Which of these 10 crystals that contain titanium has a shear modulus of 59 GPa, to within 3 GPa? We find out by calculating candidates one after another with PET-OMat-S in UPET 0.3.1.

For each candidate, the formation energy from earlier calculations is listed below.

| candidate | formation energy (eV/atom) |
|---|---|
| Ti3Cu2Mo (P-3m1) | -0.0965 |
| TiReSnTe6 (Cm) | -0.2392 |
| TiCr3N4 (Pm-3m) | -0.7761 |
| TiMn6Al3As3 (P-6m2) | -0.3055 |
| TiAl2Ag (I-4m2) | -0.1719 |
| HfTiSi (P4/nmm) | -0.7191 |
| Ti2NiSi6 (I4/mmm) | -0.3488 |
| Ti2CrC2N (I4mm) | -0.8106 |
| ZrHfTi2Si8 (Amm2) | -0.5716 |
| Ti2V2Si3Ge (Fmm2) | -0.3756 |

Earlier results for crystals that contain titanium show that a higher formation energy mostly goes with a lower shear modulus. We use that to guide the choice. We start with ZrHfTi2Si8. Its shear modulus is 87 GPa. The result is above target, so a higher formation energy is called for. Ti2V2Si3Ge has -0.3756 eV/atom and comes out at 60 GPa. That matches the target of 59 GPa, and the search ends with this crystal.